For MgSnAs2 (R3m), we look for the strain along [0001] under uniaxial stress that gives a density of 4.272 g/cm³ within 0.005 g/cm³, using MACE-MPA-0 calculations in MACE. The setup permits runs at -4.5, -3, -1.5 and 0 %. No intermediate or further settings enter the calculation.

Starting at 0 %, we find 4.237 g/cm³. So far the value is too low. We know that stretching a crystal usually lowers its density. The next run therefore uses −1.5 % and returns 4.271 g/cm³. That meets the tolerance, so no further run is needed.